# Density of Cs4CdNi3F12 (R-3m) as a function of biaxial strain in the (0001) plane

For Cs4CdNi3F12 (R-3m), we look for the biaxial strain in the (0001) plane at which the density equals 4.873 g/cm³ within a tolerance of 0.010 g/cm³. The answer is found by running PET-OMat-S+D3(BJ) calculations in UPET 0.3.1 at several settings. The settings available for runs are 0, +1.2, +2.4 and +3.6 %, and each run uses exactly one of them.

The search begins at 0 %, where the result is 5.114 g/cm³. The value so far was too high, and since stretching a crystal usually lowers its density, the search moved to +2.4 %, which gave 4.955 g/cm³.

A straight line through the last two runs reaches the target at about +3.6 %. The nearest available setting is +3.6 %, and the run there gives 4.877 g/cm³. The result falls within the tolerance around the target 4.873 g/cm³, which ended the search after three runs.